Which of 8 crystals that contain silicon has an estimated Vickers hardness of 6.3 GPa, within 0.4 GPa? I calculate the estimated Vickers hardness with PBEsol in GPAW, one candidate at a time. From earlier calculations I already have the bulk modulus for every candidate:

| candidate | structure | bulk modulus (GPa) |
|---|---|---|
| Si5Ge2C3 | C2 | 144.27 |
| Si5Ge3 | Amm2 | 77.19 |
| Si3Sn | P-4m2 | 76.03 |
| Si2Ge2SnC | P3m1 | 90.66 |
| Si7Ge | I-42m | 92.43 |
| Si5Sn3 | P-43m | 68.85 |
| Si6Ge5C | P31m | 94.69 |
| Si3SnC4 | Pmm2 | 196.68 |

For crystals that contain silicon, earlier results link a higher bulk modulus to a higher estimated Vickers hardness in most cases. I pick candidates with this in mind.

For Si6Ge5C, the first candidate, the estimated Vickers hardness comes out as 9.7 GPa. Too high, so I move to a lower bulk modulus and pick Si5Sn3 (68.85 GPa). The result is 6.3 GPa. This is the crystal I was looking for, so the search ends here.